At what biaxial strain in the (010) plane does OsAs2 (Pnnm) reach a density of 10.928 g/cm³, to within 0.010 g/cm³? Calculations with PBEsol in GPAW answer this. The runs are restricted to 0, +0.5, +1 and +1.5 %. No other settings can be used.

Starting at 0 %, the result is 11.197 g/cm³. The value so far is too high. Since stretching a crystal usually lowers its density, the next run moves to +1 %, which gives 11.018 g/cm³. A straight line through the last two runs reaches the target at about +1.50 %. The nearest available setting is +1.5 %, which gives 10.930 g/cm³. The result lies within the tolerance, which ends the search after three runs.